Among 10 crystals that contain tin, we seek one with a bulk modulus of 240.78 GPa (within 5.00 GPa). Candidates are calculated singly, with MACE-MPA-0+D3(BJ) in MACE 0.3.16, until one meets this. Previous calculations provide the formation energy of each candidate, and the table below gathers them together.

```
candidate  structure  formation energy (eV/atom)
BaSn2PbO6       Pmm2                     -2.0455
Ti2Sn3S10       C2/m                     -0.8603
GeSn3Se8        P2/m                     -0.3510
SnSiO4            C2                     -2.2188
Li4Sn2S5O         Cm                     -1.1338
Cd2GeSnO6         R3                     -1.6125
Li4Sn2SO5         Cm                     -1.7791
Sn5Se2S8       P-3m1                     -0.5172
SnSiO4          Cmmm                     -2.2942
Sn2Se3S         P3m1                     -0.4393
```

Earlier results for crystals that contain tin show that those with a higher formation energy mostly have a lower bulk modulus. This guides the choice of the next candidate.

First, Ti2Sn3S10 is calculated, giving 47.63 GPa. That is too low, so the next candidate is a crystal with a lower formation energy: SnSiO4 (C2), whose formation energy is -2.2188 eV/atom. It gives 27.04 GPa. The result for SnSiO4 (C2) moved away from the target, against the rule of thumb, so formation energy is not all that counts. The search goes on. Since the value falls short of the target, the next candidate should have a lower formation energy. This is SnSiO4 (Cmmm), at -2.2942 eV/atom, which yields 238.18 GPa. Since this agrees with 240.78 GPa, the crystal sought has been found, after three runs.